Calculations with SevenNet-0 in SevenNet were used to find the strain along [0001] under uniaxial stress at which ZnBeS2 (P3m1) has a uniaxial stress of −2.63 GPa, within 0.30 GPa. The settings at which runs are possible are limited to -2, -1, +1 and +2 %.

The first run, at −1 %, gave −1.33 GPa. It is known that more stretching needs more tensile stress. With the current value too high, the search was therefore moved to −2 %, where −2.65 GPa was found. The search was finished after two runs: at −2 %, −2.65 GPa was obtained, which meets the target of −2.63 GPa.